Which of 8 films with (001) faces reaches an ionisation energy of 5.416 eV, within 0.070 eV, is settled by calculation. With WC in Quantum ESPRESSO 7.5, the candidates are treated one at a time. The crystal structures had been relaxed beforehand with another method, PBEsol. The following table gives, for each candidate, the band gap obtained in earlier calculations.

```
candidate     crystal structure                               film  band gap (eV)
Si(001)                 diamond                    5.4 Å, H-capped          1.908
SiGe2H(001)                   –   10 Å, H-capped, H at the surface          0.828
RbF(001)              rock salt                             11.2 Å          4.953
TiO2(001)              I4_1/amd                             12.0 Å          1.409
SiGe2Br(001)                  –  10 Å, H-capped, Br at the surface          0.588
ZrO2(001)                P2_1/c                             10.4 Å          3.558
HfO2(001)                rutile                              6.4 Å          4.234
YNbO4(001)                 P2/c                             10.5 Å          3.508
```

Among films with (001) faces, a larger band gap has mostly gone together with a higher ionisation energy in earlier results, and the search makes use of this.

1. For YNbO4(001), the first candidate, the calculation gives an ionisation energy of 7.197 eV.
2. This is too high, so the next candidate should have a smaller band gap: SiGe2Br(001), with a band gap of 0.588 eV. It gives 5.356 eV.

The result meets the target of 5.416 eV within the tolerance, and this crystal is the one sought.